### Which of the crystals that contain gallium has the wanted Debye temperature

This search looks among 10 crystals that contain gallium for one with a Debye temperature of 327.71 K, within 20.00 K. Candidates are calculated one by one with PBEsol in VASP.

The table below gives the mean atomic mass of each candidate, which is already known.

| candidate | structure | mean atomic mass (u) |
|---|---|---|
| YScAlGaN4 | Pm | 36 |
| YGaO3 | P3m1 | 41 |
| Al2Ga3InN6 | R3 | 38 |
| V2GaC | R-3m | 46 |
| AlGa2PN2 | P3m1 | 38 |
| Ga2CuPSe2 | I-4m2 | 65 |
| LaGa3Pt | I4mm | 109 |
| LuGaIn2O6 | P-6m2 | 57 |
| GaAlN2 | P3m1 | 31 |
| Mg2Al3GaO8 | R-3m | 23 |

For crystals that contain gallium, earlier results link the mean atomic mass and the Debye temperature. A higher mean atomic mass mostly means a lower Debye temperature. The choice of candidates follows this rule.

1. AlGa2PN2 is the first candidate. It gives 518.80 K.
2. This is too high, so the next candidate has a higher mean atomic mass: Ga2CuPSe2, with 65 u. It gives 318.03 K.

The value fits the target within the tolerance. The search ends after two runs.